Target: an ionisation energy of 5.715 eV for CrI3 (single layer), within 0.007 eV. To get there, the biaxial strain in its plane is changed and each run is calculated in VASP with PBEsol. Calculations are limited to 0, +0.75, +1.5 and +3 %.

Starting at 0 %, the calculation gives 5.644 eV. Too low on the first run, which already used an extreme setting. The remaining choices all lie on one side. Trying +0.75 %: 5.683 eV. The last two runs, joined by a straight line, put the target near +1.37 %. Next is +1.5 %, the nearest available, with 5.716 eV. Close enough to 5.715 eV. Stopped after three runs.